TaNb7C4N4 (C2), volume per atom. Want 11.503 Å³, within 0.020 Å³. Will scan biaxial strain in the (001) plane. r2SCAN calculations in VASP. We can compute at 0, +0.8, +1.6 and +2.4 % and at no other settings.

First calculation at 0 % gives 11.174 Å³.

Value too low at this point. Stretching a crystal usually gives it more volume, so we try +1.6 % next. The run gives 11.396 Å³.

From a straight line through the last two results: about +2.37 %. Nearest setting, +2.4 %, gives 11.507 Å³.

The result is within the tolerance. The search is finished after three runs.